We look for the biaxial strain in the (0001) plane that brings the mean nearest-neighbour distance of Li2MgGe2Sn (R3m) to 2.672 Å (tolerance 0.001 Å), using PBE in VASP. Runs are possible only at -0.8, 0, +0.8 and +1.6 %.

The first run, at 0 %, gives 2.679 Å.

The value so far is too high. Since stretching a crystal usually moves its atoms apart, the next run uses -0.8 %. It gives 2.671 Å.

With this result inside the tolerance, the search ends. It takes two runs in all.